### Locating a target elastic constant C12 among crystals of four elements

Using PBEsol+U in the unnamed code, candidates from 9 crystals of four elements are calculated one after another to find an elastic constant C12 of 105.3 GPa, within 1.0 GPa.

From earlier calculations, the volumes per atom of the candidates are as follows.

| candidate | volume per atom (Å³) |
|---|---|
| Mg3Zn2CdSe6 (P31m) | 25.18 |
| KLaSn2O6 (P4/mmm) | 13.36 |
| Ba2ZrSnO6 (P4/mmm) | 14.31 |
| Sr2HfGeO6 (Fm-3m) | 12.26 |
| BaCaZr2O6 (Fm-3m) | 14.20 |
| HfTiPb2O6 (P4mm) | 13.39 |
| Ba2ZrTiO6 (P4/mmm) | 13.63 |
| Sr2TiGeO6 (Fm-3m) | 11.39 |
| BaCaHf2O6 (Fm-3m) | 13.96 |

The choice draws on earlier results for crystals of four elements: those with a larger volume per atom mostly show a lower elastic constant C12.

1. First in line is Sr2TiGeO6, whose elastic constant C12 is 114.8 GPa.
2. Too high. Next comes KLaSn2O6, whose volume per atom is larger, at 13.36 Å³, and its result is 77.5 GPa.
3. According to a straight line through the last two points, a volume per atom of about 11.89 Å³ should meet the target. The closest remaining choice, Sr2HfGeO6 at 12.26 Å³, gives 105.2 GPa.

Here the search stops, since this crystal meets the target within the tolerance.